Target: a band gap of 0.96 eV for Sb2Te3 (single layer), to within 0.01 eV. Variable: biaxial strain in its plane. Calculations: HSE06, VASP. Lattice parameters and atomic positions come from an earlier relaxation with PBE. Calculations are available only at -0.5, 0, +0.5 and +1 %.

At 0 %, the calculation yields 1.00 eV. The value exceeds the target. One run does not show which way to go, so the next is at -0.5 %, giving 1.02 eV.

A straight line through the last two runs reaches the target at about +1.00 %. The nearest available setting is +1 %, which gives 0.92 eV. The straight line through the previous two results meets the target at roughly +0.40 %, so the next run is at +0.5 %, the closest setting available. It gives 0.96 eV. The deviation from the target 0.96 eV is within the tolerance, so the search stops here.